The aim is to find the pressure at which the density of TaNb3Bi4 (Pmm2) equals 11.744 g/cm³ to within 0.030 g/cm³. I use PBE calculations carried out with GPAW. Calculations were feasible at 0, 1.5, 3 and 6 GPa and at no other setting.

I start at 0 GPa and obtain 11.599 g/cm³. At this point my result was too low. It is known that pressure raises the density, so the next setting I chose was 1.5 GPa, and it yielded 11.754 g/cm³. This is close enough to 11.744 g/cm³ to meet the tolerance, and I stopped there. An interpolation between the runs places exactly 11.744 g/cm³ near 1.40 GPa.